### Finding the biaxial strain in the (001) plane that gives Ba3ZrTi2O9 (P4mm) the wanted mean nearest-neighbour distance

For Ba3ZrTi2O9 (P4mm) we search for the biaxial strain in the (001) plane that gives a mean nearest-neighbour distance of 2.1674 Å within 0.0010 Å. Each run is a PET-OMAD-S calculation in UPET. Only 0, +0.75, +1.5 and +2.25 % are available as settings for a run.

A first calculation at 0 % yields 2.1447 Å. The value so far is too low. Since stretching a crystal usually moves its atoms apart, the next setting to try is +1.5 %, which gives 2.1671 Å. This is within the tolerance, and the search is complete after two runs.